Target: a volume per atom of 14.289 Å³ for Al8Ni2CuAgPt4 (Imm2), within 0.010 Å³. The setting varied is biaxial strain in the (001) plane, and the volume per atom is calculated with PBE using the unnamed plane-wave code. Runs are available only at 0, +1, +2 and +3 %.

The first run, at 0 %, gives 14.137 Å³. At this stage the value is too low. Given that stretching a crystal usually gives it more volume, +2 % is the setting to try. It returns 14.292 Å³. This lies within tolerance of the target of 14.289 Å³, and the search ends after two runs.